### Finding the strain along [111] under uniaxial stress that gives Al3Rh (Cu3Au type) a target volume per atom

Using VASP with PBEsol, we search for the strain along [111] under uniaxial stress at which Al3Rh (Cu3Au type) has a volume per atom of 14.14 Å³, to within 0.01 Å³. Runs can be done at -2, -1, 0, +1 and +2 %, but not at any setting in between or beyond.

We start at 0 % and get 14.19 Å³. The current result is too high. Given that stretching a crystal usually gives it more volume, the setting -1 % is the sensible next step, and it yields 14.14 Å³. That meets the target of 14.14 Å³. The search is complete after two runs.